This search asks which share of Te replaced by S gives ZrTeSe (single layer) a lattice parameter a of 3.7926 Å, with a tolerance of 0.0070 Å. The answer comes from a series of calculations with PBE in SIESTA 5.4.2. Only 0, 25, 50, 75 and 100 % are available as settings for the runs, and any answer must be chosen from among them.

A first run at 100 % gives us 3.7525 Å.

Since the first run sat at the edge of the available settings and its value was too low, all remaining candidates lie on one side. Of these, 50 % comes next, and it gives 3.8211 Å.

Using a straight line through the last two points, we estimate that the target lies at about 71 %. The run at 75 %, the nearest available setting, yields 3.7890 Å.

We have found the setting we were looking for: 75 % gives 3.7890 Å, which meets the target of 3.7926 Å after three runs.